We seek the strain along [100] under uniaxial stress for which the mean nearest-neighbour distance of SiGe (Cm) equals 2.379 Å within 0.001 Å. The calculations are done with Tersoff using LAMMPS. Runs were possible only at the settings -3, -1.5, 0, +1.5 and +3 %.

We begin at -1.5 %. The result is 2.371 Å. The result so far is too low. It is known that stretching a crystal usually moves its atoms apart. The next run therefore uses +1.5 %. It gives 2.386 Å. By a linear estimate, the target lies at roughly +0.1 %. The run is made at 0 %, the nearest available setting. It returns 2.380 Å. The tolerance is met, and the search stops after three runs.

For reference, every run from this screening is given below. The rows follow the order of execution.

```json
[
  {"strain (%)": -1.5, "mean nearest-neighbour distance (Å)": 2.371},
  {"strain (%)": 1.5, "mean nearest-neighbour distance (Å)": 2.386},
  {"strain (%)": 0, "mean nearest-neighbour distance (Å)": 2.380}
]
```